At which biaxial strain in the (0001) plane does the mean nearest-neighbour distance of TaNb5C6 (P-6) equal 2.1382 Å, within 0.0020 Å? Calculations with SevenNet-0 in SevenNet 0.13.0 settle it. The search is limited to -2, -1, 0, +1 and +2 %. Runs cannot be made at any other setting.

First run: at 0 %, the value is 2.1547 Å. The value so far is too high. It is known that stretching a crystal usually moves its atoms apart. The next setting is therefore -1 %. It gives 2.1464 Å.

A linear estimate from the last two runs points to about -2.0 %. The closest setting that can be used is -2 %. The result there is 2.1388 Å. This lies within the tolerance. The search took three runs.